At which biaxial strain in the (001) plane does the density of TiFe2Sn (Heusler) come to 8.83 g/cm³? The tolerance is 0.01 g/cm³. To answer this, I ran PET-OMAD-S calculations in UPET 0.3.1. The calculations can only be done at -1.5, -1, -0.5 and 0 %.

I started at 0 %. This gives 8.73 g/cm³. So far the result is too low. Since stretching a crystal usually lowers its density, the next setting should be -0.5 %. The run with -0.5 % gives 8.78 g/cm³. Following a straight line through the last two points, the target lies near -1.00 %. The next run is therefore at -1 %. It gives 8.84 g/cm³. This is within the tolerance. The search is complete.